For BN (wurtzite), we search for the biaxial strain in the (11-20) plane that brings the phonon-limited electron mobility at 300 K normal to the strained plane to 2828.83 cm²/(V s), accepting any result within 50.00 cm²/(V s). All runs use PBEsol in Quantum ESPRESSO 7.5. For the mobility, the bands were fitted to HSE06 in VASP, and the electron–phonon couplings come from a GGA in Quantum ESPRESSO. Runs are available at -1.6, -0.8, 0, +0.8 and +1.6 % and at no other settings.

At -0.8 %, the starting point, the calculation yields 2600.90 cm²/(V s). The result is too low, but a single run says nothing about which way to go. A second run at -1.6 % gives 2863.42 cm²/(V s). The result is close enough to the target of 2828.83 cm²/(V s), and no further runs are needed. An interpolation between the runs suggests that the value would be exactly 2828.83 cm²/(V s) at about -1.495 %.